## Screening crystals that contain selenium for a target value of Grüneisen parameter

This section follows a search among 10 crystals that contain selenium for a Grüneisen parameter of 1.46, within 0.04, in which the candidates are calculated one at a time with PBEsol in VASP.

For each of the candidates, the Debye temperature has been determined in previous calculations. The values are as follows.

```
candidate,structure,elastic Debye temperature (K)
MgHgSe2,R3m,174.82
IrSbSe,P2_13,345.06
MgCdSe2,R3m,204.31
IrAsSe,P2_13,395.96
Zn3CdSe4,P-43m,243.99
ZnBe3Se4,P-43m,390.03
La4SeSO4,C2/m,357.14
HfSnSe4,I-4,123.28
CdHgTeSe,P3m1,148.87
Y4SeS3,Pm-3m,347.60
```

Earlier results for crystals that contain selenium show that those with a higher Debye temperature mostly have a larger Grüneisen parameter as well, and this guides the choice among the candidates.

The search starts with Zn3CdSe4, and the result is 0.75.

The value is below the target, and the next candidate is therefore ZnBe3Se4, whose Debye temperature of 390.03 K is higher. Its result is 0.86.

To raise the result, a crystal with a higher Debye temperature is chosen, namely IrAsSe at 395.96 K, and it yields 1.45.

With this value inside the tolerance, the crystal in question has been found.